Locating the share of C replaced by N at which Hf2NbVC4 (Pmmm) attains a given lattice parameter b

For Hf2NbVC4 (Pmmm), the share of C replaced by N is sought at which the lattice parameter b equals 4.5280 Å to within 0.0020 Å. The calculations employ PET-OMat-S and were run in UPET 0.3.1. The runs are restricted to 0, 6.25, 12.5 and 25 %, and no other settings are available.

The initial run was made at 25 % and produced 4.5375 Å. The first run used the setting at one end of the range, and its value came out too high. That leaves only the settings on one side, so 6.25 % is tried next. It gives 4.5150 Å. On a straight-line estimate through the last two results, the target lies at about 17.1 %. The next run was therefore made at 12.5 %, the nearest possible setting, and gave 4.5290 Å. This lies within the tolerance of the target, and the search is concluded after three runs.